Screening point defects in crystals that contain germanium by maximum gap near the Fermi level

Goal: among 13 point defects in crystals that contain germanium, one with a maximum gap near the Fermi level of 4.6 eV, within 0.1 eV. Candidates run one by one with LDA in CP2K. Earlier calculations give the distance to the site's neighbours of each candidate:

| candidate | crystal structure | defect | mean distance to neighbours (Å) |
|---|---|---|---|
| Si3Ge2 | R3m | 5.56% B | 2.06 |
| GeSe2 | – | 8.33% Al, sheet | 2.39 |
| Si2GeC | I-42d | P-doped, cell of 32 atoms | 2.31 |
| ZnCu2GeS4 | Pmn2_1 | Si-doped, cell of 32 atoms | 2.14 |
| GeBiSbTe4 | R3m | Se-doped, cell of 28 atoms | 2.86 |
| Zr2SiGeO8 | P-4m2 | Al-doped, cell of 24 atoms | 1.72 |
| GeS2 | – | 25% In, sheet | 2.42 |
| Si3Ge | P-6m2 | 1.85% P | 2.36 |
| Si11Ge | P-4m2 | 4.55% B | 2.05 |
| GeSnBi4Se8 | – | 25% Pb, sheet | 2.99 |
| CdGeP2 | I-42d | 25% In | 2.54 |
| GeO2 | rutile | 25% Se | 2.00 |
| GeBi2Sb2Te7 | P3m1 | 16.7% Pb | 3.15 |

Among point defects in crystals that contain germanium, a larger distance to the site's neighbours has mostly gone with a smaller maximum gap near the Fermi level in earlier results. The choice follows this. The first candidate, GeBi2Sb2Te7 with 16.7% Pb, gives 0.2 eV. The result is too low, so Al-doped Zr2SiGeO8 follows, its distance to the site's neighbours smaller at 1.72 Å. Result 4.6 eV. This crystal meets the target of 4.6 eV within tolerance. Search ends.